## Using the share of P replaced by As to reach a target maximum zone-centre vibration frequency for InP (zinc blende)

Using PET-OMat-S+D3(BJ) in UPET 0.3.1, we will search for the share of P replaced by As at which the maximum zone-centre vibration frequency of InP (zinc blende) comes to 291.2 cm⁻¹, allowing a deviation of 4.0 cm⁻¹. Before you choose, check which settings are available. The calculations exist only for 0, 25, 50, 75 and 100 %.

At 50 %, the first run comes out at 304.8 cm⁻¹. Too high so far. One run is not enough to tell the direction, so the next calculation is at 0 %, giving 319.6 cm⁻¹. Using a straight line through the two latest results, the estimate is about 96 %. The closest setting we can use is 100 %, and it yields 208.8 cm⁻¹.

The runs at 50 % and 100 % enclose the target, so we try 75 % between them. The result is 293.7 cm⁻¹. Here the result matches the target of 291.2 cm⁻¹ within the tolerance, and the search ends. To hit 291.2 cm⁻¹ exactly, interpolation between the runs points to a setting of about 75.7 %.